To find the strain along [110] under uniaxial stress that brings the mean nearest-neighbour distance of Ba2ZrTiO6 (P4/mmm) to 2.1962 Å, within a tolerance of 0.0006 Å, a sequence of PBE calculations was run with VASP. Because runs can be performed only at -1.2, 0, +1.2 and +2.4 %, the discussion that follows is confined to these settings.

The search begins at 0 %, where the result is 2.1996 Å.
The result so far was too high, and since stretching a crystal usually moves its atoms apart, the next run used −1.2 %, which gave 2.1960 Å.
The result is therefore close enough to the target, and the search concluded after two runs.
Interpolated between the runs, the setting for a value of precisely 2.1962 Å is about −1.13 %.